Target: a band gap of 1.682 eV for ZrSnSe4 (I-4), within 0.004 eV. Setting: biaxial strain in the (110) plane. Method: HSE06@PBE in GPAW. Structure relaxation was done separately, with PBEsol, ahead of the calculations reported here. Runs can be done only at 0, +1.5, +3 and +4.5 %, and at no other settings.

We start at +4.5 %, which gives 1.601 eV. Run one used an extreme setting, and its value was too low. That leaves settings on one side only, and +3 % comes next, giving 1.647 eV.

A straight line through the last two runs reaches the target at about +1.9 %. The nearest available setting is +1.5 %, which gives 1.667 eV. Using a straight line through the two latest runs, the estimate is about +0.4 %. The nearest setting available is 0 %. Result: 1.683 eV. This is close enough to 1.682 eV, and the search ends.